For InAs (zinc blende), I determine with PET-OMat-S calculations in UPET the biaxial strain in the (001) plane at which the maximum zone-centre phonon frequency without LO shift comes to 196.9 cm⁻¹ within 0.6 cm⁻¹. For this question I was limited to -2, -1, 0, +1 and +2 %.

My first run, at 0 %, gives 198.8 cm⁻¹.

The value so far exceeds the target. To find the right direction, I make a second run at -2 % and find 205.9 cm⁻¹.

A linear estimate from the last two points gives about +0.5 %. I therefore run at +1 %, the nearest available setting, and get 197.0 cm⁻¹.

This is close enough to 196.9 cm⁻¹ to meet the tolerance, and I stopped there.